Solution: choosing among crystals of space group C2 that contain selenium by minimum optical phonon frequency

Problem: which of 10 crystals of space group C2 that contain selenium has a minimum optical phonon frequency of 30 cm⁻¹, to within 1 cm⁻¹? We calculate the minimum optical phonon frequency with PET-OMAD-S in UPET 0.3.1, one candidate at a time. The table lists the mean atomic mass of the candidates, which is known in advance.

| candidate | mean atomic mass (u) |
|---|---|
| Hg6TeSe3S2 | 136 |
| Sc4Te3Se3 | 80 |
| Cd6TeSe3S2 | 92 |
| BiSbTe2Se | 133 |
| Al2Cu2Se3S | 56 |
| CdHgSnSe2S2 | 93 |
| MgHgSnSe2S2 | 81 |
| Sb4Te3Se3 | 111 |
| Mg6TeSe3S2 | 48 |
| In4SeS5 | 70 |

What we know from crystals of space group C2 that contain selenium is that a higher mean atomic mass tends to come with a lower minimum optical phonon frequency. The choice of candidates follows from this.

Starting with Hg6TeSe3S2, we find a minimum optical phonon frequency of 15 cm⁻¹.

The result is below target, so Sb4Te3Se3, with a lower mean atomic mass of 111 u, is next. It gives 31 cm⁻¹.

The search ends here, since this is the crystal we wanted.